# Screening crystals of space group P6/mmm for a target density

The search looked for a density of 6.58 g/cm³, within 0.20 g/cm³, among 11 crystals of space group P6/mmm. Each candidate was calculated in turn in VASP at the PBE level.

The candidates are listed below with their known mean atomic mass.

```
candidate  mean atomic mass (u)
GaAs3                      73.6
Sc3Re                      80.3
HfCuP2                     76.0
Ta2GaN3                    78.9
Zr2TaGe2                  101.7
Al5P2                      28.1
Ca2H3                      16.6
NaSr2Sn3                   92.4
LuCd3O2                    90.7
B3As                       26.8
Zr3SiF2                    56.6
```

Earlier results for crystals of space group P6/mmm showed that those with a higher mean atomic mass mostly had a higher density, and this guided the choice of candidates.

The first candidate was Ta2GaN3, whose density came out as 10.54 g/cm³.

Too high. The search moved to a lower mean atomic mass and chose Al5P2, at 28.1 u, which gave 2.40 g/cm³.

From the last two results, a straight line gave a mean atomic mass of about 54.2 u for the target. Zr3SiF2, at 56.6 u, was the nearest remaining crystal and gave 4.78 g/cm³.

A candidate with a higher mean atomic mass was needed because the result was too low. HfCuP2, with 76.0 u, gave 6.62 g/cm³.

The search ended here, since this was the crystal that had been sought.